Goal: among 10 elemental crystals, find one whose maximum atomic spin moment is 1.73 μB within 0.10 μB. Method: PBEsol calculations in VASP, one candidate after another. Each candidate's mean nearest-neighbour distance is known from earlier calculations. The values are:

| candidate | structure | mean nearest-neighbour distance (Å) |
|---|---|---|
| Nd | fcc | 3.373 |
| Pr | hcp | 3.106 |
| Co | P6_3/mmc | 2.440 |
| Ni | P6/mmm | 2.303 |
| Co | bcc | 2.391 |
| Fe | P4_132 | 2.358 |
| Co | hcp | 2.435 |
| Ni | P6_3/mmc | 2.445 |
| Ni | Cmcm | 2.367 |
| Sm | hcp | 3.639 |

Among elemental crystals, a larger mean nearest-neighbour distance mostly goes with a larger maximum atomic spin moment, as earlier results show. We use this to choose among the candidates. First, Co (hcp) is calculated. The result is a maximum atomic spin moment of 1.58 μB. The result is below the target. The next choice is a crystal with a larger mean nearest-neighbour distance: Co (P6_3/mmc), at 2.440 Å. It gives 1.59 μB. To raise the result, we choose a larger mean nearest-neighbour distance. The candidate Ni (P6_3/mmc) (2.445 Å) gives 0.62 μB. Ni (P6_3/mmc) gives a result further from the target, although the rule of thumb suggested otherwise. Other factors besides the mean nearest-neighbour distance play a role. The search continues. To raise the result, we choose a larger mean nearest-neighbour distance. The candidate Pr (3.106 Å) gives 1.75 μB. This crystal meets the target of 1.73 μB within the tolerance. The search ends here, after four runs.